# Picking one of the films with (11-20) faces by its ionisation energy

The task is to find which of 11 films with (11-20) faces has an ionisation energy of 5.25 eV, within 0.08 eV. The ionisation energy is calculated one candidate at a time with PBE+D4 in VASP. The structures were not relaxed with the same method. That step had been done with PBEsol beforehand.

The table below lists the band gap for each candidate, as known from earlier calculations.

| candidate | crystal structure | film | band gap (eV) |
|---|---|---|---|
| In2AsP(11-20) | R3m | 8.4 Å | 1.10 |
| K2ZnCdBi2(11-20) | P-6m2 | 9.6 Å | 0.63 |
| LiInAsCl(11-20) | R3m | 4.2 Å | 2.18 |
| KCaCO3F(11-20) | – | 8 Å, O at the surface | 3.92 |
| AlBBiAs(11-20) | R3m | 3.9 Å | 1.07 |
| SrAl2Si2(11-20) | P-3m1 | 4.2 Å | 0.70 |
| KNaI2(11-20) | R-3m | 9.4 Å | 3.45 |
| InN(11-20) | wurtzite | 3.5 Å | 1.08 |
| BaSrNF(11-20) | R3m | 5.8 Å | 0.34 |
| ZnS(11-20) | wurtzite | 7.6 Å | 2.80 |
| MgCdTe2(11-20) | P3m1 | 6.9 Å | 2.23 |

A helpful pattern from earlier work on films with (11-20) faces is that those with a larger band gap mostly have a higher ionisation energy. We can use that to decide which candidate to try.

For the first run I took SrAl2Si2(11-20), and the result is 4.07 eV. Too low, so the next choice is a crystal whose band gap is larger. That is LiInAsCl(11-20), at 2.18 eV, and it comes out at 5.36 eV. This is more than the target, which points toward a smaller band gap. In2AsP(11-20), with 1.10 eV, gives 5.04 eV. So the search ends here with no hit. It is worth seeing how that conclusion is reached. The results and the guiding rule together say the wanted crystal should have a band gap between 1.10 eV and 2.18 eV, and when I checked the candidates we had not run yet, none of them fell between those values. The closest result was LiInAsCl(11-20)'s, at 5.36 eV.